The aim here is to find the pressure at which RbHgBr3 (cubic perovskite) attains a maximum zone-centre phonon frequency without LO shift of 175 cm⁻¹, to within 3 cm⁻¹. The answer comes from calculations with r2SCAN, run in VASP. Calculations are available only at the following settings: 0, 1, 2, 3 and 4 GPa.

An initial run is made at 0 GPa, and it gives 149 cm⁻¹. Since the first run already used an extreme setting and its result came out too low, there was no choice about the direction of the next step. That step was 2 GPa, with a result of 177 cm⁻¹. This meets the target within the tolerance, and two runs were needed in all.